The task is to find the thickness of a film with (110) faces that gives TaNbC2 (P4/mmm) a work function of 3.44 eV, to within 0.01 eV. The work function is calculated with PBEsol in GPAW. The settings open to calculation are 4.4, 6.7, 8.9 and 11.1 Å.

The first run, at 6.7 Å, gives 3.57 eV. This is too high. One run does not show which way to go, so a second run follows at 4.4 Å. It gives 3.44 eV. With this result the target is met within the tolerance. In total the search took two runs.